### Identifying a crystal with the required electron affinity among films that contain hafnium

This section describes a search among 16 films that contain hafnium for one whose electron affinity equals 2.7 eV, within 0.1 eV. Each candidate is calculated individually with PBEsol in VASP. Values of the band gap from earlier calculations are available for each candidate and are shown in the table below.

```
candidate       crystal structure                   film  band gap (eV)
Sr2HfSnO6(100)               I4/m                 11.4 Å          2.728
Hf3V2O10(001)                   –  8 Å, V at the surface          0.698
HfTeO(11-20)                 P3m1                  7.1 Å          1.483
Y2HfO5(001)                  Cmcm                 16.1 Å          3.154
HfNF(110)            half-Heusler                 12.7 Å          3.165
Sr2ZrHfO6(100)               I4/m                  8.6 Å          3.693
HfSiO4(100)                Pmn2_1                  7.5 Å          3.410
HfSe2(001)                 P2_1/c                  6.5 Å          1.138
HfO2(100)                P4_2/nmc                 16.0 Å          3.680
HfCdO3(11-20)                 R3c                 11.0 Å          2.279
Hf2SN2(11-20)            P6_3/mmc                  3.6 Å          1.054
Li2HfO3(010)                 C2/c                  4.5 Å          2.181
Y2Hf2O7(010)                 C2/m                  9.4 Å          3.585
HfSnS3(010)                  Pnma                  3.7 Å          2.010
HfMoO5(100)                Pmn2_1                  5.7 Å          2.312
Sr2ZrHfN4(010)               C2/m                  5.0 Å          0.178
```

In earlier results for films that contain hafnium, those with a larger band gap have mostly shown a smaller electron affinity. The search makes use of this relation when selecting candidates. The first candidate is HfMoO5(100), whose electron affinity comes out as 4.6 eV. Being above the target, this result points to a crystal with a larger band gap. Sr2ZrHfO6(100), whose band gap is 3.693 eV, gives 2.2 eV. On a linear estimate from the last two results, the target corresponds to a band gap of about 3.405 eV. The candidate nearest to this is HfSiO4(100), at 3.410 eV, and the calculation gives 2.8 eV. This crystal is therefore the one sought, and the search ends after three runs.